The aim was to find the pressure at which the mean nearest-neighbour distance of GaBP2 (P-4m2) reached 2.07 Å, within 0.01 Å. This was done with PBEsol calculations in Quantum ESPRESSO 7.5. Runs were possible at 0, 5, 10, 15 and 20 GPa and at no intermediate or further settings.

A first run was made at 0 GPa and gave 2.10 Å.

At this stage the result was too high. It is known that pressure usually brings the atoms closer together, so the search moved to 5 GPa. There the value was 2.07 Å. The search was therefore finished, having reached 2.07 Å within the tolerance.